# Tuning the in-plane stress of Si3Ge5 (Pmm2) by varying the biaxial strain in the (100) plane

The task is to find the biaxial strain in the (100) plane at which Si3Ge5 (Pmm2) has an in-plane stress of -2.80 GPa, within 0.30 GPa. For this, calculations are made with r2SCAN in GPAW. For this question, the settings at which runs can be carried out are -1.5, -0.75, +0.75 and +1.5 %, and no others.

First, the calculation is run at +1.5 %, giving 2.74 GPa. So far the result is too high. It is known that more stretching needs more tensile stress. Accordingly, +0.75 % is tried next, and 1.40 GPa is obtained. A straight line through the last two runs reaches the target at about -1.60 %. The nearest setting available is -1.5 %, where -2.96 GPa is obtained. The result is close enough to the target, -2.80 GPa, and no further runs are needed. In total, three runs were made.

The table below summarises the runs described above, listed in the order in which they were performed.

```
strain (%),in-plane stress (GPa)
1.5,2.74
0.75,1.40
-1.5,-2.96
```